Using biaxial strain in the (100) plane to steer SiO2 (Imma) toward a chosen minimum direct gap

Target: a minimum direct gap of 5.96 eV for SiO2 (Imma), with a tolerance of 0.02 eV. The setting to vary is the biaxial strain in the (100) plane, and the calculations use PBE in CP2K. We can only run the calculations at -0.8, 0, +0.8 and +1.6 %.

First setting: 0 %. Result: 6.13 eV. That is too high. One run does not show which way to go, so a second run follows at -0.8 %. It gives 6.18 eV.

The value moved away from the target, so we turn around and try +0.8 %. The result is 6.04 eV. A linear estimate based on the last two runs gives +1.71 %. Next is +1.6 %, the closest available setting, with a result of 5.92 eV. Between the neighbouring settings +0.8 % and +1.6 % lies the target of 5.96 eV, and neither result is within the tolerance. The nearest is +1.6 %, at 5.92 eV. Linear interpolation between the two results places the target at roughly +1.33 %.